For SiGeO4 (Cmmm), the question is which biaxial strain in the (001) plane brings the band gap to 2.66 eV within 0.02 eV. Calculations with WC in Quantum ESPRESSO were used to find out. Prior to the calculations reported here, each structure was relaxed with PBEsol. Because the available runs cover just 0, +1, +2 and +3 %, the question can only be answered to the resolution of these settings.

The search began with a run at 0 %, giving 3.00 eV. The first run used the setting at one end of the available range, and the value it gave was too high. This meant that only the settings on one side of it were left to try, so the next run used +2 %, which gave 2.77 eV. A linear estimate from the last two runs puts the target at roughly +3.0 %, so the next run was at +3 %, the closest setting available. It gives 2.67 eV. The result is within the tolerance of the target, so the search finished after three runs.

For reference, every run is summarised in the following table in the order it was performed.

| strain (%) | band gap (eV) |
|---|---|
| 0 | 3.00 |
| 2 | 2.77 |
| 3 | 2.67 |